# Required biaxial strain in the (010) plane for a target strain normal to the plane in AlGaAsP (Pmm2)

We need the biaxial strain in the (010) plane that brings the strain normal to the plane of AlGaAsP (Pmm2) to 1.74 %, within 0.20 %. Runs are made with PET-OMAD-S in UPET 0.3.1. We can run at -2.4, -1.2, +1.2 and +2.4 % and at no other setting.

Run 1 at +1.2 % gives −0.70 %.

It is known that a crystal that is stretched in a plane usually gets thinner across it. The value is too low, so −2.4 % is the next setting. It gives 1.68 %. The result is close enough to 1.74 %. The search ends here, after two runs.